For BN (P-6m2), I want to know at which strain along [1-100] under uniaxial stress the minimum direct gap equals 5.772 eV to within 0.007 eV. I run VASP with HSE06 at a series of settings to find out. I did not relax the structures in this step. They come from an earlier relaxation with r2SCAN+rVV10. My runs are restricted to 0, +1, +2 and +3 %.

I started at 0 %, which gives 5.853 eV. Since the first value, taken at one end of the available settings, was too high, the remaining candidates all lie on a single side. Next comes +1 %, and it gives 5.814 eV. From a straight line through the two most recent points, the target should be near +2.1 %. Running at +2 %, the closest available setting, gives 5.769 eV. This result lies within the tolerance, and I ended the search at this point.